Which of 12 crystals of space group Pa-3 has a formation energy of -0.8626 eV/atom, within 0.0400 eV/atom? We answer this one candidate at a time. Each calculation uses LDA in GPAW. The volume per atom of every candidate is known from earlier calculations. It is shown below.

```
candidate	volume per atom (Å³)
SiSe2	18.776
PtAs2	17.513
MgSe2	21.375
CuSe2	17.888
FeS2	12.325
ZnSe2	19.540
ReTe2	22.039
RuS2	14.202
AlSb	25.723
GaAs	20.438
SiSb2	23.711
TiS2	16.956
```

For crystals of space group Pa-3, volumes per atom and formation energies mostly rise together in earlier results. So a larger volume per atom points to a higher formation energy. The choice follows this rule.

The first candidate is FeS2. Its formation energy comes out as -0.9203 eV/atom. This is too low. So a crystal with a larger volume per atom comes next. That is RuS2, with a volume per atom of 14.202 Å³. It gives -0.8568 eV/atom. This matches the target of -0.8626 eV/atom. The crystal sought is found after two runs.